To find out at which thickness of a film with (001) faces the electron affinity of MgF2 (rutile) equals 1.484 eV to within 0.003 eV, a series of HSE06+D3(BJ) calculations was run in VASP 6.6.1. The crystal structures used here had already been relaxed with PBEsol before these calculations were carried out. Only the settings 4.6, 7.6, 10.7 and 13.7 Å were available for the runs.

The search begins at 10.7 Å, where the result is 1.492 eV.

This is too high, and one run alone does not show which way to go, so a second run was made at 4.6 Å, which gives 1.595 eV.

Since the last change moved the value away from the target, I went to the other side instead, to 13.7 Å, where the result is 1.484 eV.

This value is sufficiently close to the target, and so no further runs were needed.